**Searching crystals of two elements for a wanted melting point**

Using VASP with r2SCAN, I went through 15 crystals of two elements one at a time to find one with a melting point of 2185 K, within 70 K. Melting points come from a machine-learned potential, with a correction to r2SCAN.

For each candidate, the bulk modulus from earlier calculations is as follows.

```
candidate    structure  bulk modulus (GPa)
Cu2O             Pn-3m                 128
KBr          CsCl type                  19
MoSi2           I4/mmm                 219
InAs       zinc blende                  57
KF           rock salt                  36
CaS          rock salt                  61
CaPt2      cubic Laves                 148
ZrSi              Cmcm                 149
GaNi         CsCl type                 175
CsBr         CsCl type                  16
CdF2          fluorite                 115
KBr          rock salt                  16
LaAl2      cubic Laves                  70
HgSe          wurtzite                  50
HfIr3       Cu3Au type                 304
```

The choice leans on earlier results for crystals of two elements, where a higher bulk modulus has mostly meant a higher melting point.

I started with ZrSi, which gives a melting point of 2507 K.

That's too high, so next is a crystal with a lower bulk modulus: CdF2, at 115 GPa. It gives 1154 K.

A linear estimate from the two most recent results suggests a bulk modulus of approximately 141 GPa. The nearest remaining candidate is CaPt2, with 148 GPa, which yields 2147 K.

This result fits, so this crystal is the answer and the search ends.